We want to find the strain along a shortest lattice vector under uniaxial stress at which ZnCdF4 (single layer) has an ionisation energy of 10.663 eV, give or take 0.008 eV. To find it, we run HSE06@PBE calculations in GPAW 26.7.0. The atomic positions and cell shapes were relaxed in advance, using PBEsol. The available settings are limited to 0, +1.2, +2.4 and +3.6 %.

At 0 %, the first calculation yields 10.712 eV. The value from the first run, made at one end of the range of settings, is too high. The remaining candidates all lie on one side of it. Taking +1.2 % next, we get 10.662 eV. This lies within the tolerance around the target of 10.663 eV, and the search stops after two runs.